**Which of the crystals of space group P-6m2 that contain nitrogen has the wanted elastic constant C12**

Our goal is a crystal with an elastic constant C12 of 161.2 GPa, allowing 4.0 GPa either way. There are 12 crystals of space group P-6m2 that contain nitrogen to choose from, and each calculation, done with PET-MAD-S 1.6 in UPET, covers one of them.

Here is the mean nearest-neighbour distance of each candidate, taken from earlier calculations.

```
candidate   mean nearest-neighbour distance (Å)
TiMo3N4                                   2.137
Zr3HfNb4N8                                2.233
HfNb5N6                                   2.212
Mg2MoN2F                                  1.976
HfAlN2F                                   1.923
ZrHfCN                                    2.272
La2SnS2N2                                 2.508
Na6PN                                     2.626
Zr2W3N5                                   2.191
HfNb2VN4                                  2.173
Sc2AgSnN4                                 2.144
Al2CuSiN4                                 1.857
```

For crystals of space group P-6m2 that contain nitrogen, earlier results show the mean nearest-neighbour distance and the elastic constant C12 mostly moving in opposite directions, so a larger mean nearest-neighbour distance suggests a lower elastic constant C12. That guides our choice.

As a first try we take Zr3HfNb4N8. The calculated elastic constant C12 is 144.7 GPa.

Being below the target, the result points to a smaller mean nearest-neighbour distance. For HfNb2VN4 (mean nearest-neighbour distance 2.173 Å), the calculation gave 163.4 GPa.

The result is close enough, so the search can stop here with this crystal.